# Searching films that contain tellurium for a wanted ionisation energy

Goal: an ionisation energy of 4.9 eV, within 0.1 eV, among 10 films that contain tellurium. The ionisation energy comes from TPSS calculations in VASP 6.6.1, one candidate at a time. The structures used here come from earlier relaxations with PBE.

Earlier calculations already give the band gap for every candidate. These values are collected in the following table.

| candidate | crystal structure | film | band gap (eV) |
|---|---|---|---|
| Mg5TeSe3S(100) | Imm2 | 4.3 Å | 2.767 |
| ZnTe(11-20) | wurtzite | 8.7 Å | 2.190 |
| ZnHg2Te3(100) | Imm2 | 9.1 Å | 0.954 |
| Ge2BiSbTe5(010) | Cm | 12.3 Å | 0.749 |
| Ge2SnTe3(010) | Cm | 6.5 Å | 0.569 |
| Zn2TeSe(11-20) | P3m1 | 8.4 Å | 2.030 |
| Pb2TeSe(11-20) | R-3m | 9.0 Å | 1.137 |
| Cd5TeSe4(100) | I-4m2 | 4.5 Å | 1.812 |
| Sb4Te3Se3(010) | C2/m | 8.3 Å | 1.126 |
| Pb2TeS(110) | P4/mmm | 12.6 Å | 0.742 |

The choice is guided by earlier results for films that contain tellurium. In these, crystals with a larger band gap mostly also have a higher ionisation energy. The first candidate is ZnTe(11-20), and its ionisation energy comes out as 5.4 eV. Above target. The next choice is Pb2TeSe(11-20), with a smaller band gap of 1.137 eV, giving 4.8 eV. So this is the crystal that fits the target of 4.9 eV. The search ends after two runs.